**Search for a target formation energy among crystals that contain indium**

The search seeks, among 12 crystals that contain indium, one with a formation energy of −0.215 eV/atom to within 0.030 eV/atom, calculating each candidate in turn with LDA in CP2K 2026.2.

Known values of mean atomic mass for the candidates are as follows.

```json
[
  {"candidate": "In6AsP5 (C222)", "mean atomic mass (u)": 76.6},
  {"candidate": "In2SbN (R3m)", "mean atomic mass (u)": 91.4},
  {"candidate": "In3As2P (C2)", "mean atomic mass (u)": 87.5},
  {"candidate": "Sc8AlInN10 (P2/m)", "mean atomic mass (u)": 32.1},
  {"candidate": "GaInN2 (Pmc2_1)", "mean atomic mass (u)": 53.1},
  {"candidate": "Ga3In3As2N4 (P3m1)", "mean atomic mass (u)": 63.3},
  {"candidate": "AlGaInBiSb4 (I-4)", "mean atomic mass (u)": 113.4},
  {"candidate": "InTe (R3m)", "mean atomic mass (u)": 121.2},
  {"candidate": "AlGa2InP4 (Pm)", "mean atomic mass (u)": 50.6},
  {"candidate": "InBAs2 (R3m)", "mean atomic mass (u)": 68.9},
  {"candidate": "InFeH2S4 (Amm2)", "mean atomic mass (u)": 37.6},
  {"candidate": "InTlSb4 (P6/mmm)", "mean atomic mass (u)": 134.4}
]
```

In earlier results for crystals that contain indium, those with a higher mean atomic mass mostly showed a higher formation energy. Candidates are chosen with this in mind. For InFeH2S4, the first candidate, the formation energy comes out as −0.443 eV/atom. Since the value is too low, AlGa2InP4 follows, with its higher mean atomic mass of 50.6 u. The result is −0.405 eV/atom. The last two results, joined by a straight line, point to a mean atomic mass near 115.6 u. Among those left, AlGaInBiSb4 at 113.4 u is closest, and it gives 0.038 eV/atom. From the last two results, a linear estimate gives a mean atomic mass of about 77.5 u. The closest candidate left is In6AsP5 (76.6 u), which gives −0.217 eV/atom. This crystal meets the criterion, and the search concludes after four runs.